# Going through crystals of four elements for one with the wanted minimum direct gap

Goal: find which of 11 crystals of four elements has a minimum direct gap of 2.76 eV, within 0.20 eV. We calculate the minimum direct gap one candidate at a time with r2SCAN in the unnamed code.

For a start, here is the mean nearest-neighbour distance of each candidate from earlier calculations.

| candidate | structure | mean nearest-neighbour distance (Å) |
|---|---|---|
| Ge8Te4SeS3 | R-3m | 2.812 |
| Zn5Te2Se2S | R3m | 2.458 |
| LuScSi2O7 | C2 | 1.721 |
| ScAlIn2N4 | Cm | 2.004 |
| ScAlCu2O4 | P-3m1 | 1.883 |
| Mg2Zn2CdS5 | I-4m2 | 2.398 |
| K3NaSe2O8 | P-3m1 | 1.914 |
| KLaHfO4 | P4/nmm | 2.168 |
| ZrHf2TiO8 | Immm | 2.017 |
| K2TaVO6 | Fm-3m | 2.074 |
| ScZnTlO4 | R3m | 2.048 |

Among crystals of four elements, a larger mean nearest-neighbour distance mostly goes with a smaller minimum direct gap in earlier results. We use that to guide the choice. Run 1 is LuScSi2O7, and the minimum direct gap comes out as 5.38 eV. Since the value exceeds the target, the next candidate is KLaHfO4, whose mean nearest-neighbour distance is larger at 2.168 Å. Its result is 3.98 eV. The linear estimate points to a mean nearest-neighbour distance of about 2.558 Å. Closest among the rest is Zn5Te2Se2S, with 2.458 Å. Result: 0.93 eV. A straight line through the last two results puts the target at a mean nearest-neighbour distance of about 2.284 Å. Of those left, Mg2Zn2CdS5 (2.398 Å) is closest, and it gives 2.64 eV. This one fits 2.76 eV within the tolerance, so the search ends here after four runs.